Using PBEsol in VASP 6.6.1, we search for the strain along [001] under uniaxial stress that gives CsRbTeI6 (F-43m) a density of 4.67 g/cm³, within a tolerance of 0.01 g/cm³. Only the settings 0, +1.5, +3 and +4.5 % can actually be computed here.

Our first calculation is at 0 %, and it gives 4.76 g/cm³. We are too high at the moment. Recall that stretching a crystal usually lowers its density. Following that, we try +1.5 % next, which gives 4.73 g/cm³. A linear estimate from the last two points puts the target near +4.5 %, so we run at +4.5 %, the closest setting, and get 4.67 g/cm³. That is within the tolerance, so the search ends here after three runs.